**Search of crystals that contain gallium for a wanted formation energy**

Calculations with revPBE+D3(BJ) in VASP 6.6.1 were used to find, among 11 crystals that contain gallium, one whose formation energy is −0.70 eV/atom, within 0.03 eV/atom. One candidate was calculated at a time.

The volume per atom of each candidate is known from earlier calculations and is listed below.

<table>
<tr><th>candidate</th><th>structure</th><th>volume per atom (Å³)</th></tr>
<tr><td>Al2Ga3InP6</td><td>P3m1</td><td>20.7</td></tr>
<tr><td>Al2Ga3InAs6</td><td>P3m1</td><td>23.4</td></tr>
<tr><td>AlGa2InS6</td><td>R3</td><td>18.5</td></tr>
<tr><td>Ga2TeSe</td><td>R3m</td><td>26.5</td></tr>
<tr><td>SrCa2Ga3Ge3H3</td><td>R3</td><td>17.4</td></tr>
<tr><td>Sr2CaGa3Ge3H3</td><td>R3</td><td>18.0</td></tr>
<tr><td>AlGaS3</td><td>R-3</td><td>17.2</td></tr>
<tr><td>Ga3Sb2As</td><td>Imm2</td><td>26.4</td></tr>
<tr><td>GaAs</td><td>zinc blende</td><td>22.6</td></tr>
<tr><td>Ga2SbAs</td><td>R3m</td><td>25.5</td></tr>
<tr><td>Al2Ga3InSb6</td><td>P3m1</td><td>29.5</td></tr>
</table>

For crystals that contain gallium, a larger volume per atom has been found in earlier results to go mostly with a higher formation energy. The choice was guided by this.

1. The first calculation was done for AlGaS3 and gave a formation energy of −0.98 eV/atom.
2. To bring the result up, GaAs was taken next, as its volume per atom of 22.6 Å³ is larger. It gave −0.28 eV/atom.
3. From a straight line through the last two results, a volume per atom of about 19.4 Å³ would be needed. AlGa2InS6, with 18.5 Å³, is the closest of those left and gave −0.83 eV/atom.
4. The last two results, joined by a straight line, reach the target at a volume per atom of about 19.5 Å³. The candidate nearest to this, Al2Ga3InP6 (20.7 Å³), gave −0.36 eV/atom.

No crystal meeting the criteria was identified in four runs. A volume per atom in the range 18.5 Å³ to 20.7 Å³ is indicated by the results and by the rule used for the search, but no candidate that has not yet been tried lies in that range. The best result, −0.83 eV/atom, was obtained for AlGa2InS6.